Calculations at the r2SCAN level with GPAW were used to find the thickness of a film with (0001) faces for which the minimum direct gap of Na3Bi (P6_3/mmc) equals 0.44 eV to within 0.01 eV. Runs can be performed only at the settings 4.8, 9.6, 14.4 and 19.2 Å, and no intermediate values are accessible.

The search was started at 14.4 Å, where 0.47 eV was found. The value was too high. To establish the direction of the change, a further run was carried out at 9.6 Å, which gave 0.55 eV. A step in the opposite direction, to 19.2 Å, was taken because the previous one had increased the deviation. This gave 0.44 eV. The deviation from the target of 0.44 eV is smaller than the tolerance, and the search was stopped at this point.